# Finding the strain along [001] under uniaxial stress that gives LiCl (rock salt) a target volume per atom

For LiCl (rock salt), we search for the strain along [001] under uniaxial stress that gives a volume per atom of 16.900 Å³ within 0.010 Å³, using PBE in CP2K. The data set contains runs at -1.6, -0.8, 0, +0.8 and +1.6 % only.

Starting at 0 %, the calculation gives 17.013 Å³.

The current value is too high, and stretching a crystal usually gives it more volume. The search therefore continues with −1.6 %, where it finds 16.906 Å³. The target, 16.900 Å³, is reached within the tolerance, and the search stops.